Search over strain along [11-20] under uniaxial stress for a set density in ReWMo2S8 (P-6m2)

For ReWMo2S8 (P-6m2), at which strain along [11-20] under uniaxial stress does the density come to 6.502 g/cm³ within 0.008 g/cm³? This is settled by PBE+D3(BJ) calculations in GPAW. We can run at 0, +1, +2 and +3 % and at no other settings.

We begin at +3 %, which gives 6.480 g/cm³.
Current result too low. Physically, stretching a crystal usually lowers its density. That points towards +1 %, which returns 6.559 g/cm³.
Drawing a straight line through the last two points puts the target near +2.4 %. We run the nearest available setting, +2 %, and get 6.519 g/cm³.
No setting hits the target. +2 % and +3 % are neighbours and 6.502 g/cm³ lies between their results, but neither is within the tolerance. Closest is +2 % at 6.519 g/cm³. A straight line between the two reaches 6.502 g/cm³ at about +2.4 %.